This entry determines the thickness of a film with (100) faces at which the band gap of Cs2SnBrCl5 (I4mm) reaches 2.74 eV, within 0.03 eV, using PBEsol calculations in SIESTA. Of all possible settings, only 3.7, 7.4, 11.1 and 14.8 Å are covered by calculations.

The first run, at 14.8 Å, gives 2.26 eV. Too low a value at the very first setting, which lies at one end of the range, leaves settings on one side only. Of these, 7.4 Å is tried next and gives 2.55 eV. The direction was right but the step too small. At 3.7 Å, further on, the result is 2.76 eV. Here the result is close enough to 2.74 eV to fall within the tolerance, which ends the search.